Screening of films with (11-20) faces by ionisation energy

Among 11 films with (11-20) faces, a crystal with an ionisation energy of 4.7 eV is sought, within a tolerance of 0.1 eV. Each candidate is calculated in turn, with PBE in VASP 6.6.1. Prior to these calculations, all structures had been relaxed using PBEsol. Earlier calculations provide the band gap for every candidate, as given in the following table.

| candidate | crystal structure | film | band gap (eV) |
|---|---|---|---|
| GeSn2C(11-20) | R3m | 5.8 Å | 0.2 |
| LiNbO2(11-20) | P6_3/mmc | 7.2 Å | 0.4 |
| AlBN2(11-20) | – | 8 Å, Al at the surface | 2.4 |
| GaInAs2(11-20) | P3m1 | 10.3 Å | 1.0 |
| SiC(11-20) | wurtzite | 10.8 Å, H-capped | 2.8 |
| Al2B3AsN6(11-20) | – | 8 Å, As at the surface | 2.6 |
| AlBP2(11-20) | P3m1 | 10.5 Å | 0.7 |
| SnPbSeS(11-20) | R3m | 6.3 Å | 0.3 |
| Cd2TeSe(11-20) | R3m | 4.5 Å | 1.9 |
| Sr2PH(11-20) | P3m1 | 4.4 Å | 1.4 |
| TiSiGeC(11-20) | P3m1 | 3.6 Å | 0.2 |

The choice is guided by a trend seen in earlier results for films with (11-20) faces: where the band gap is larger, the ionisation energy is mostly higher as well.

The search began with SnPbSeS(11-20). Its ionisation energy came out as 4.2 eV. Too low. Following the rule of thumb, AlBP2(11-20) was chosen next for its larger band gap of 0.7 eV, and it gave 4.8 eV. This identifies the crystal in question, and no further candidates were examined.